# Determination of the biaxial strain in the (100) plane that yields a target minimum direct gap in WMo3Se2S6 (Cm)

For WMo3Se2S6 (Cm), the biaxial strain in the (100) plane is sought that yields a minimum direct gap of 0.877 eV, with a tolerance of 0.020 eV. Answers are obtained from PBE+D3(BJ) calculations carried out with VASP. In the present work, only the settings 0, +1.5, +3 and +4.5 % were accessible to calculation.

An initial calculation at 0 % yields 1.363 eV. A result that is too high at the outermost setting leaves only one direction open. The subsequent run therefore used +3 %, for which the value was 1.073 eV. The straight line through the preceding two runs meets the target at roughly +5.0 %. At the nearest available setting, +4.5 %, the result is 0.875 eV. With this result inside the tolerance, the search is complete after three runs in total.